### Selecting from crystals that contain arsenic by minimum direct gap

The workflow calculates the minimum direct gap of 11 crystals that contain arsenic, one at a time. It stops when a result lies within 0.08 eV of 1.06 eV. The calculations use PBEsol in Quantum ESPRESSO 7.5. The search uses the known mean atomic mass of each candidate, given below.

```
candidate	structure	mean atomic mass (u)
KMg4As2P	P4/mmm	39.6
AlGa3SbAs2P	Pm	67.3
MgSiAs2O8	Amm2	27.5
Al4AsP3	P-4m2	34.5
Al4Sb3As	P3m1	68.5
Sc2AsN	Cm	44.7
LaIn2AsO6	P-3m1	53.9
NaSr2AsCl2	P-6m2	57.3
Tl2SnAs2S6	P-3	79.1
Ga3AlAs4	P-43m	67.0
Al3InAs4	Amm2	61.9
```

The choice of candidates is guided by earlier results for crystals that contain arsenic. In these, the minimum direct gap is mostly smaller when the mean atomic mass is higher.

The first candidate is NaSr2AsCl2. Its minimum direct gap comes out as 0.17 eV.

The value falls short of the target. A crystal with a lower mean atomic mass is chosen next: KMg4As2P, at 39.6 u. It gives 1.17 eV.

A straight line through the last two results puts the target at a mean atomic mass of about 41.5 u. Among the remaining candidates, Sc2AsN comes nearest, at 44.7 u. It gives 1.08 eV.

This is the crystal the search was looking for. It was found after three runs.